The task is to find, among 9 point defects in crystals that contain aluminium, a crystal whose maximum gap near the Fermi level is 0.858 eV to within 0.040 eV. I run PBEsol calculations in GPAW 26.7.0 for one candidate after another. The table shows the distance to the site's neighbours of the candidates, taken from earlier calculations.

\begin{tabular}{lrrr}
\hline
candidate & crystal structure & defect & mean distance to neighbours (Å) \\
\hline
AlAs & wurtzite & Zn-doped, cell of 36 atoms & 2.44 \\
Al4C3 & R-3m & Si-doped, cell of 28 atoms & 1.92 \\
LiAlS2 & P3m1 & Sn-doped, cell of 36 atoms & 2.61 \\
Al2InAs3 & C222 & P-doped, cell of 24 atoms & 2.44 \\
ScTa2AlO8 & Imm2 & Nb-doped, cell of 36 atoms & 1.99 \\
InAlSb2 & P3m1 & Sn-doped, cell of 36 atoms & 2.69 \\
AlBAs2 & I2\_12\_12\_1 & Se-doped, cell of 32 atoms & 2.23 \\
AlP & zinc blende & In-doped, cell of 32 atoms & 2.51 \\
AlGa2As3 & Cm & Mg-doped, cell of 24 atoms & 2.55 \\
\hline
\end{tabular}

Within point defects in crystals that contain aluminium, the earlier data show that a larger distance to the site's neighbours usually means a smaller maximum gap near the Fermi level. This guides which crystal I look at next.

I begin the search with In-doped AlP and obtain a maximum gap near the Fermi level of 1.465 eV. Too high, so the next candidate should have a larger distance to the site's neighbours. I pick Sn-doped LiAlS2, with 2.61 Å, which gives 0.874 eV. That matches the target of 0.858 eV, and I stop after two runs.